To see where the lattice parameter a of YSc2N3 (Immm) comes to 3.234 Å within 0.002 Å, I varied the pressure and calculated each case with rev-vdW-DF2 in CP2K. Of all the settings, only 0, 2, 4, 6 and 8 GPa are open to me for runs.

My first run, at 0 GPa, gave 3.270 Å. The value so far was too high. Since pressure usually shortens the lattice parameters, I knew which side to go to, and the next run at 2 GPa gave 3.259 Å. A linear estimate from the two latest runs gives about 6.5 GPa. The nearest available setting is 6 GPa, and there the result was 3.238 Å. I was heading the right way but hadn't reached the target, so I tried 8 GPa next. The result was 3.228 Å. I could not find a setting within the tolerance. The target, 3.234 Å, lies between what I got for 6 GPa and for 8 GPa, which are next to each other in the list. 6 GPa is closer, with 3.238 Å, and linear interpolation suggests the target would be reached near 6.8 GPa.